We calculate the electron affinity of 10 sheets that contain lead one by one with r2SCAN+rVV10 in VASP until one reaches 4.382 eV within 0.080 eV. Before these calculations, rev-vdW-DF2 relaxes all crystal structures. The candidates and their band gaps, known from earlier calculations, appear in the table.

```
candidate                           form  band gap (eV)
PbBi2Te4   parallel, Te over a deeper Te           0.80
PbO                             3 layers           1.96
PbBrF                           2 layers           3.20
PbBi2Se4                        2 layers           0.71
Sn2PbO3                         2 layers           1.65
SnPbO2                      single layer           2.91
PbBr2      parallel, Br over a deeper Br           3.01
PbC2O4                          2 layers           3.23
GePbO2                          2 layers           2.28
PbSb2Te4                        2 layers           0.52
```

The choice follows a trend from earlier results for sheets that contain lead: where the band gap is larger, the electron affinity is mostly smaller.

The search begins with PbBi2Se4. Its electron affinity is 5.072 eV.

To bring the value down, we take Sn2PbO3, a crystal with a larger band gap of 1.65 eV. The result is 3.022 eV.

By linear estimate from the last two results, the target lies near a band gap of 1.03 eV. The closest remaining candidate, PbBi2Te4 at 0.80 eV, gives 4.384 eV.

This crystal meets the criterion, and the search closes.